Among 13 crystals that contain gallium, you look for a formation energy of −0.314 eV/atom, with a tolerance of 0.050 eV/atom. The calculations run one by one in VASP with PBEsol. Previous calculations supply the volume per atom of all candidates, listed below.

| candidate | structure | volume per atom (Å³) |
|---|---|---|
| Zn3AlGaN4 | Cc | 14.2 |
| YAl2Ga2InN6 | P1 | 12.5 |
| Ga4CdSnO8 | F-43m | 11.9 |
| GaAlN2 | Pmc2_1 | 10.9 |
| TiGa3 | I4/mmm | 15.2 |
| La3GaN4 | Pm-3m | 16.6 |
| Ga3Sb3As4P2 | Cm | 23.4 |
| ScGa2In3Cu6O12 | P-31m | 12.6 |
| Al3Ga2As5 | Imm2 | 22.8 |
| Ga2Cu2Se3S | I4/mmm | 17.2 |
| Al3Ga2In3As6P2 | Pm | 24.0 |
| MnCr3Ga2 | Amm2 | 11.9 |
| AlGa3Bi2As2 | Cm | 26.9 |

Past results for crystals that contain gallium guide the search. In these crystals a larger volume per atom mostly means a higher formation energy.

1. The first candidate is GaAlN2, and its formation energy comes out as −1.070 eV/atom.
2. The result lies below the target. You move to a larger volume per atom and pick Ga2Cu2Se3S (17.2 Å³), which yields −0.281 eV/atom.

That matches the target of −0.314 eV/atom, and the search ends after two runs.